# Finding the biaxial strain in the (001) plane that gives MgGa2Se2S2 (C2) the wanted volume per atom

Using VASP 6.6.1 with PBEsol, I looked for the biaxial strain in the (001) plane at which the volume per atom of MgGa2Se2S2 (C2) came to 23.748 Å³, allowing a deviation of 0.030 Å³. The set of settings open to calculation was 0, +0.75, +1.5 and +2.25 %, and nothing else.

Starting at 0 %, I got 23.285 Å³. Since stretching a crystal usually gives it more volume and the current value was too low, the next run went to +0.75 %. That run gave 23.503 Å³. The last two runs, joined by a straight line, pointed to about +1.59 %. The closest setting I could use was +1.5 %, and it gave 23.730 Å³. That matched the target of 23.748 Å³ within the tolerance, so I stopped.